# Adjusting pressure to reach a chosen mean nearest-neighbour distance in ZnCdO2 (P3m1)

The task was to determine at which pressure ZnCdO2 (P3m1) has a mean nearest-neighbour distance of 1.97 Å to within 0.01 Å. I answered it with AM05 runs in SIESTA. In this setup, runs are possible only at 0, 5, 10 and 20 GPa.

The first run, at 0 GPa, gave 2.02 Å.

At this point the result is too high. I know that pressure usually brings the atoms closer together, so the next setting to try is 10 GPa. It gave 1.98 Å. The result lies within the tolerance of the target, so no further runs are needed.